The volume per atom of BaTiO3 (P4mm) should come to 13.969 Å³, give or take 0.020 Å³. We vary the biaxial strain in the (001) plane and compute the volume per atom with PBE in VASP 6.6.1. The search is limited to -3.6, -2.4, -1.2 and 0 %. Runs at other settings are not possible.

A first calculation at 0 % returns 13.503 Å³. After a first run at the end of the range that came out too low, only one direction is left. -1.2 % gives 13.520 Å³.

That is closer, but not there yet. Going further, to -3.6 %, gives 13.980 Å³. This is within the tolerance, so the search ends. Exactly 13.969 Å³ would need about -3.54 %, by interpolation between runs.